Among 9 crystals that contain aluminium, one with a formation energy of -1.4301 eV/atom, within 0.1000 eV/atom, was searched for by calculating candidates one by one with r2SCAN in the unnamed code. Earlier calculations provide the mean nearest-neighbour distance for every candidate, as given below.

| candidate | structure | mean nearest-neighbour distance (Å) |
|---|---|---|
| TiAl5 | P-3m1 | 2.80 |
| AlGaAsP | Cm | 2.39 |
| YScAl2N4 | P4/mmm | 2.14 |
| Al4CoAs4Se | R3m | 2.43 |
| Ba2ScAl3O8 | P3 | 1.92 |
| Al2CuAg | P3m1 | 2.64 |
| Ba2Al3InO8 | P3 | 1.92 |
| AlInBAs3 | Cm | 2.25 |
| LaAlO3 | R-3c | 2.03 |

Guided by earlier results for crystals that contain aluminium, candidates were chosen on the basis that a larger mean nearest-neighbour distance mostly goes with a higher formation energy among them.

For LaAlO3, the first candidate, the calculated formation energy is -3.6196 eV/atom.

Next, Al4CoAs4Se was chosen for its larger mean nearest-neighbour distance of 2.43 Å, since the previous value was too low. It yields -0.5516 eV/atom.

Following the linear estimate of about 2.32 Å for the mean nearest-neighbour distance, the next candidate was AlInBAs3 (2.25 Å), which yields -0.2116 eV/atom.

Against the expected trend, AlInBAs3 moved the result further from the target. Since the mean nearest-neighbour distance does not account for everything, we continued. Next, YScAl2N4 was chosen for its smaller mean nearest-neighbour distance of 2.14 Å, since the previous value was too high. It yields -1.3781 eV/atom.

This crystal is therefore the one sought, and the search ended after four runs.